I want the share of Te replaced by Se that brings the mean nearest-neighbour distance of Te (P3_121) to 2.689 Å, within 0.020 Å, and I find it through LDA calculations in Quantum ESPRESSO. The workflow only runs at a fixed set of settings, so I can choose among 0, 16.7, 50, 83.3 and 100 % and no other values.

Starting at 100 %, I get 2.441 Å. Run one was made at the extreme setting and fell short of the target. With the remaining settings all on one side, 83.3 % came next. Its result was 2.491 Å. Drawing a straight line through the last two points, I expect the target at about 17 %. The run at 16.7 %, the nearest setting, gives 2.817 Å. A linear estimate from the last two runs puts the target near 43 %, so I run at 50 %, the closest setting available. It gives 2.683 Å. The search is complete after four runs, as the result falls within the tolerance.

For reference, here are all the runs from this workflow in the order in which they were carried out.

| share replaced (%) | mean nearest-neighbour distance (Å) |
|---|---|
| 100 | 2.441 |
| 83.3 | 2.491 |
| 16.7 | 2.817 |
| 50 | 2.683 |